The aim was to find the strain along [100] under uniaxial stress at which the mean nearest-neighbour distance of Ta10Si3Ge3 (Fmm2) reached 2.5909 Å, within 0.0006 Å. This was answered with r2SCAN calculations in VASP 6.6.1. No runs were possible between or beyond the listed settings, which were -1, 0, +1 and +2 %.

The run at 0 % came first and gave 2.5971 Å.
So far the value had been too high. It is known that stretching a crystal usually moves its atoms apart. On that basis -1 % was chosen next, and it gave 2.5909 Å.
This was close enough to 2.5909 Å, and the search was closed after two runs.